Searching crystals of four elements for a given effective electron mass

Which of these 12 crystals of four elements has an effective electron mass of 0.458 mₑ, within 0.030 mₑ? We find out by calculating effective electron mass for one candidate after another with WC in GPAW. The atomic positions and cells were relaxed with PBEsol first. For each candidate, the minimum direct gap is already known from earlier calculations, as shown in the table.

```
candidate    structure  minimum direct gap (eV)
AlGaInP3          P3m1                    1.080
Zn3Cd3SeS5        P3m1                    1.108
Ba2SrSO6         Fm-3m                    3.655
Al2GaSb2As          Cm                    0.858
Li2TiWO6          P4/m                    1.924
Ba2TaGaO6        Fm-3m                    3.906
Zn6Te3Se2S          Pm                    0.918
SiGeSn2O6           R3                    3.046
Mg2ZnHg2Te5         Cm                    0.637
Ba2InSbTe5      Cmc2_1                    0.791
Ga2InAs2P        I-4m2                    0.355
Mg3Cd3SeS5        P3m1                    1.565
```

So to pick the next candidate, we lean on what earlier results show for crystals of four elements: those with a larger minimum direct gap mostly have a larger effective electron mass.

The first candidate is Ba2InSbTe5, which gives 0.153 mₑ. This is too low. A crystal with a larger minimum direct gap is next. This is Li2TiWO6, with a minimum direct gap of 1.924 eV. It gives 0.479 mₑ. So the search stops here: this crystal is the one, found after two runs.